Screening crystals of space group Pm-3 by density of states near the Fermi level

This search goes through 12 crystals of space group Pm-3, calculating one density of states near the Fermi level at a time with PBEsol in Quantum ESPRESSO 7.5, until one comes within 0.03 states/eV per atom of 1.01 states/eV per atom.

We start from the volume per atom of each candidate, which earlier calculations have already provided:

```
candidate  volume per atom (Å³)
V6CoNi                    12.14
AgPtMo6                   15.30
Nb6InSn                   18.15
AlPtMo6                   15.08
V6FePd                    12.73
V6FeAu                    12.98
PtRhMo6                   15.05
Nb6GaPt                   16.82
V6FeNi                    12.14
Ta6CuAu                   16.80
Nb6AlPt                   16.93
Ta6AuPd                   17.10
```

Among crystals of space group Pm-3, earlier results suggest that the density of states near the Fermi level is mostly higher when the volume per atom is larger. The search makes use of this trend.

First, we calculate Nb6AlPt. The result is 1.39 states/eV per atom. The value lies above the target. We therefore choose a crystal with a smaller volume per atom, namely PtRhMo6 (15.05 Å³), which gives 1.18 states/eV per atom. Drawing a straight line through the previous two points, the target should be near a volume per atom of 13.53 Å³. The nearest remaining candidate is V6FeAu, at 12.98 Å³, which gives 0.99 states/eV per atom. The search ends here, as this crystal matches what we were looking for.